Which of the crystals of space group Cm comes closest to the wanted band gap

The goal is a crystal with a band gap of 0.6 eV, within 0.1 eV, from among 10 crystals of space group Cm. Each candidate is computed separately using WC in GPAW. The geometries come from an earlier relaxation with PBE. For all candidates, the mean atomic mass is known in advance. The values are as follows.

```json
[
  {"candidate": "Al4Ga4P7N", "mean atomic mass (u)": 39},
  {"candidate": "W2MoSi5Ge", "mean atomic mass (u)": 75},
  {"candidate": "Al3GaB2As5P", "mean atomic mass (u)": 48},
  {"candidate": "NiPd2RuSi8", "mean atomic mass (u)": 50},
  {"candidate": "In2SiGeO7", "mean atomic mass (u)": 40},
  {"candidate": "GaB4P5", "mean atomic mass (u)": 27},
  {"candidate": "InAlN2", "mean atomic mass (u)": 42},
  {"candidate": "TaNb2N3", "mean atomic mass (u)": 68},
  {"candidate": "AlGaO3", "mean atomic mass (u)": 29},
  {"candidate": "Al3Ga3As2N4", "mean atomic mass (u)": 41}
]
```

Previous results for crystals of space group Cm relate the two properties. Those with a higher mean atomic mass mostly have a smaller band gap, and this directs the choice.

The calculation for TaNb2N3, the first candidate, yields 0.0 eV. The result falls short of the target. The next candidate should have a lower mean atomic mass, and NiPd2RuSi8, at 50 u, is chosen. It yields 0.0 eV. To raise the value, a candidate with a lower mean atomic mass is taken: Al4Ga4P7N, at 39 u. The result is 0.2 eV. Since the value is too low, the search moves to a lower mean atomic mass. AlGaO3, with 29 u, gives 2.8 eV. The search yields no result. By the rule of the search and the values obtained so far, the required mean atomic mass is between 29 u and 39 u. The candidates not yet tried all fall outside this range. The closest value, 0.2 eV, belongs to Al4Ga4P7N.